## Finding the biaxial strain in the (100) plane at which GaAlN2 (Pmn2_1) reaches a target in-plane stress

At which biaxial strain in the (100) plane does the in-plane stress of GaAlN2 (Pmn2_1) come to -10.71 GPa, within 1.00 GPa? This question is answered here with MACE-MPA-0 calculations in MACE. Only the settings -3, -1.5, +1.5 and +3 % were available for the runs.

The search begins at +3 %, where the result is 10.72 GPa.

Physics gives a clear hint here: more stretching needs more tensile stress. With the value too high, the next setting to try was +1.5 %, and it produced 5.36 GPa.

According to a straight line through the last two points, the target lies at about -3.0 %. The nearest setting that can be used is -3 %, which gives -10.17 GPa.

This is close enough to the target of -10.71 GPa, so the search ended after three runs.

All the runs discussed so far are summarised below in the sequence in which they were performed.

```
strain (%),in-plane stress (GPa)
3,10.72
1.5,5.36
-3,-10.17
```